### Finding the biaxial strain in the (11-20) plane that gives Ti3GeO8 (P3m1) a target volume per atom

This search asks at which biaxial strain in the (11-20) plane the volume per atom of Ti3GeO8 (P3m1) reaches 23.896 Å³, within 0.020 Å³. PBEsol calculations in GPAW 26.7.0 answer it. Runs exist only at the following settings: -1, 0, +1 and +2 %.

The search begins at 0 %, which gives 23.594 Å³. Because the value is too low and stretching a crystal usually gives it more volume, the search chooses +1 % next. That run returns 23.743 Å³. From a linear estimate through the last two points, the target lies near +2.0 %. We take +2 %, the nearest setting, and get 23.890 Å³. The target, 23.896 Å³, is reached within the tolerance, and the search stops.